# A target mean nearest-neighbour distance among crystals that contain selenium

Which of 14 crystals that contain selenium has a mean nearest-neighbour distance of 2.414 Å, within 0.020 Å? We calculate the mean nearest-neighbour distance for one candidate at a time with PET-OMat-S in UPET 0.3.1. As a guide, here is the known mean atomic mass of every candidate.

| candidate | structure | mean atomic mass (u) |
|---|---|---|
| Lu4Se3S | Pm-3m | 121 |
| Sn6TeSe2S3 | P2/m | 91 |
| K2SeBr6 | I4/mmm | 71 |
| Mg5Zn3Se7S | R3m | 56 |
| ZnAl2Se4 | I-4 | 62 |
| TaGaSe4 | Cmmm | 94 |
| CaY2Te2Se2 | P2/m | 90 |
| MoSeO2 | P4/mmm | 52 |
| CdNiSe2 | R3m | 82 |
| Mg5Hg3Se4S4 | R3m | 73 |
| MgZn5Te3Se3 | P3m1 | 81 |
| LiPSe2 | C2/m | 49 |
| Ag4Sb4Se7S | R3m | 94 |
| Mg2Zn2Cd4Te5Se3 | Pm | 94 |

Earlier results on crystals that contain selenium show mean atomic mass and mean nearest-neighbour distance rising together in most cases. So a higher mean atomic mass points to a larger mean nearest-neighbour distance.

First comes Mg5Zn3Se7S, with a result of 2.517 Å.

We need to come down, so we choose LiPSe2, whose mean atomic mass is lower, at 49 u. This gives 2.403 Å.

That matches the target of 2.414 Å. The search ends here.